**Steering the density of Mg3Br4F2 (I4/mmm) with the biaxial strain in the (001) plane**

The goal is to find the biaxial strain in the (001) plane at which the density of Mg3Br4F2 (I4/mmm) comes to 3.04 g/cm³, give or take 0.01 g/cm³. The tool for this is PBEsol, run in VASP. Runs were possible at a fixed set of values, namely -1.2, 0, +1.2 and +2.4 %.

We start at 0 %. The result is 3.18 g/cm³. The value stands too high at this point. Because stretching a crystal usually lowers its density, the right move is clear. The search goes to +1.2 %. There it finds 3.11 g/cm³. By a linear estimate, the target lies near +2.4 %. The next run uses the closest setting, +2.4 %. It returns 3.04 g/cm³. This result is close enough to the target of 3.04 g/cm³. The search is over after three runs.

The table below lists every run described above, in the order in which it was made.

<table>
<tr><th>strain (%)</th><th>density (g/cm³)</th></tr>
<tr><td>0</td><td>3.18</td></tr>
<tr><td>1.2</td><td>3.11</td></tr>
<tr><td>2.4</td><td>3.04</td></tr>
</table>